Searching crystals that contain cobalt for a target entropy at 298 K

In this example we search 9 crystals that contain cobalt for an entropy at 298 K of 30 J/(K·mol of atoms), allowing 1 J/(K·mol of atoms), and we calculate the entropy at 298 K of one candidate at a time with PET-OMAD-S in UPET. The following table summarises the mean nearest-neighbour distance for all candidates, as obtained in earlier calculations.

| candidate | mean nearest-neighbour distance (Å) |
|---|---|
| ZrCoBi (half-Heusler) | 2.66 |
| TaCo2Ru (P4/mmm) | 2.61 |
| AlGaCo2 (Heusler) | 2.45 |
| CoW2B2 (Immm) | 2.10 |
| ZrCo2Si2 (I4/mmm) | 2.35 |
| SrCo2Si2 (I4/mmm) | 2.43 |
| ScCo2Si2 (I4/mmm) | 2.35 |
| ZrCoAs (half-Heusler) | 2.50 |
| YCo2B2 (I4/mmm) | 2.16 |

For crystals that contain cobalt, earlier results suggest that the mean nearest-neighbour distance and the entropy at 298 K tend to rise together: a larger mean nearest-neighbour distance mostly comes with a higher entropy at 298 K. This helps us choose among the candidates.

1. The search opens with ZrCo2Si2, whose calculated entropy at 298 K is 23 J/(K·mol of atoms).
2. To raise the result, a candidate with a larger mean nearest-neighbour distance is selected: TaCo2Ru (2.61 Å), giving 30 J/(K·mol of atoms).

That falls within the tolerance, so the search ends here with this crystal after two runs.